Finding the biaxial strain in the (001) plane that gives GaAs (zinc blende) the wanted density

The task here is to find the biaxial strain in the (001) plane at which GaAs (zinc blende) has a density of 5.413 g/cm³, allowing 0.010 g/cm³ either way. The calculations use Tersoff in LAMMPS 22 Jul 2025. For this question, I am limited to -1.5, 0, +1.5 and +3 %.

I begin at 0 %, which gives 5.319 g/cm³.

My result is too low at this point. Since stretching a crystal usually lowers its density, the next setting should be -1.5 %. It gives 5.419 g/cm³.

With this I have reached 5.413 g/cm³ within the tolerance, after two runs in all.

Interpolating between the runs, I would reach exactly 5.413 g/cm³ at about -1.41 %.